# C (Ia-3): setting the band gap by means of biaxial strain in the (110) plane

The question addressed here is which biaxial strain in the (110) plane gives C (Ia-3) a band gap of 2.537 eV, with a tolerance of 0.010 eV. The answer is obtained from LDA calculations in SIESTA 5.4.2. The geometries were taken from an earlier relaxation carried out with r2SCAN. Runs can be carried out at -2.4, -1.2, 0, +1.2 and +2.4 % only.

An initial calculation at 0 % yields 2.638 eV. The value exceeds the target, but one run alone does not indicate the direction of change. A second calculation at +2.4 % gives 2.690 eV. Since the previous step led away from the target, the setting is moved to the other side, to -1.2 %, where the result is 2.533 eV. The run at -1.2 % gives 2.533 eV, which satisfies the target of 2.537 eV. The search is complete after three runs. Interpolation between the calculated points places the exact value of 2.537 eV at approximately -1.15 %.